At which share of N replaced by C does the lattice parameter c of TaNbN2 (Pmm2) reach 5.0505 Å, to within 0.0020 Å? Calculations with LDA in VASP 6.6.1 can answer that. The calculations can only be run at a fixed set of settings: 0, 6.25, 12.5 and 25 %.

To begin with, a calculation at 6.25 % yields 5.0657 Å. The value is above the target. With a single point the direction is unclear, so the next run is at 0 %, giving 5.0516 Å. Close enough: the search is complete.